This section searches 8 crystals of space group P3m1 that contain phosphorus for a maximum zone-centre phonon frequency without LO shift of 422 cm⁻¹, with a tolerance of 10 cm⁻¹. Each candidate is calculated in turn with PET-OMat-S using UPET.

Earlier calculations provide the mean nearest-neighbour distance for all candidates. These values are collected below.

| candidate | mean nearest-neighbour distance (Å) |
|---|---|
| In3AsPN | 2.40 |
| In3SbP2 | 2.64 |
| Ga3AsPN | 2.20 |
| Al3AsPN | 2.17 |
| Al3SbP2 | 2.43 |
| In3P2N | 2.38 |
| MnHgPI | 2.74 |
| YAlP2 | 2.47 |

For crystals of space group P3m1 that contain phosphorus, earlier results indicate that the mean nearest-neighbour distance and the maximum zone-centre phonon frequency without LO shift mostly move in opposite directions: a larger mean nearest-neighbour distance tends to accompany a smaller value of maximum zone-centre phonon frequency without LO shift. The choice of candidates follows this. First, In3SbP2 is calculated, giving a maximum zone-centre phonon frequency without LO shift of 299 cm⁻¹. To raise the value, the next candidate is Al3SbP2, with a smaller mean nearest-neighbour distance of 2.43 Å. Its result is 417 cm⁻¹. The crystal therefore meets the requirement, and no further candidate is examined.